Locating a desired density among crystals of four elements

Using PBEsol in VASP 6.6.1, the density was computed candidate by candidate to find, among 15 crystals of four elements, one at 2.930 g/cm³ within 0.200 g/cm³.

For all candidates, the mean atomic mass was available beforehand and is listed below.

```
candidate	structure	mean atomic mass (u)
RbGe2AsBr2	P-6m2	77.6
Ni6Ir2Si7Ge	Pm	62.9
CaMgSi2O6	C2/c	21.7
NaLiTa2O6	Cmmm	48.8
HfTiPb2O6	Amm2	73.7
WSn3Pb3O12	R3	71.2
Ag6SbAsO8	P23	60.7
Li16Ta2P8O	R-3	27.3
Hf2NbVN4	Pmm2	69.6
AlCo2CuO4	C2/m	34.0
ZnFe2Co4Si	P4/nmm	55.1
BaMoB2O6	R-3	35.1
Al3SbAsN	P3m1	48.6
Ni3Sb2PCl	C2	69.4
Al2Ga3InP6	P-4m2	47.0
```

For crystals of four elements, earlier results indicated that the density was mostly higher when the mean atomic mass was higher. The choice of candidates followed this trend. The first candidate was Ni3Sb2PCl, with a calculated density of 6.984 g/cm³. This result was too high, so a crystal with a lower mean atomic mass was taken next: BaMoB2O6, with 35.1 u, gave 4.675 g/cm³. To lower the result, we selected Li16Ta2P8O, whose mean atomic mass of 27.3 u was lower, and obtained 2.888 g/cm³. This crystal was therefore identified as the one sought, and the search ended after three runs.